It was to be determined at which pressure the volume per atom of Cd4SeS3 (Cm) comes to 24.11 Å³ within 0.10 Å³. Calculations were performed with UPET at the PET-OMAD-S level. No runs can be carried out except at 0, 2, 4 and 6 GPa.

The first run, at 0 GPa, gave 25.57 Å³.

So far the result is too high. It is known that pressure lowers the volume per atom. Accordingly, 4 GPa is chosen as the next setting, and 24.06 Å³ is obtained.

This lies within the tolerance, and the search is ended.

By interpolation between the runs, exactly 24.11 Å³ would be reached at about 3.87 GPa.